This search sought the share of Ge replaced by Sn giving La2Zn6Ge3 (P-62m) a mean nearest-neighbour distance of 2.6698 Å, within 0.0050 Å. All runs used PET-OMat-S with UPET 0.3.1. Runs were possible only at 0, 33.3, 66.7 and 100 %.

The search started at 66.7 %, which gave 2.7199 Å. Since the result was too high and the direction was not yet known, a run at 100 % was added. It returned 2.7822 Å. The last two results, joined by a straight line, pointed to about 40 %. The nearest setting was 33.3 %, which gave 2.7003 Å. A linear estimate from the last two runs put the target near 8 %. The run at 0 %, the closest setting available, gave 2.6723 Å. This was within the tolerance, and the search for 2.6698 Å ended after four runs.

All runs described above are listed below in the order in which they were made.

| share replaced (%) | mean nearest-neighbour distance (Å) |
|---|---|
| 66.7 | 2.7199 |
| 100 | 2.7822 |
| 33.3 | 2.7003 |
| 0 | 2.6723 |